This section determines the strain along [111] under uniaxial stress at which Ni3Si (Cu3Au type) has a maximum zone-centre phonon frequency without LO shift of 341.07 cm⁻¹, to within 0.50 cm⁻¹, using PBEsol calculations in the unnamed code. I could run the calculations only at the following settings: -1.6, -0.8, 0, +0.8 and +1.6 %.

I began at +0.8 %, which gave 336.30 cm⁻¹. As the result was below the target and its direction of change was not yet known, I tried 0 % next and obtained 337.05 cm⁻¹. The change was in the right direction but too small. A run at −0.8 % gave 341.30 cm⁻¹. Since this value lies within the tolerance, no further runs were needed, and the search took three runs in total.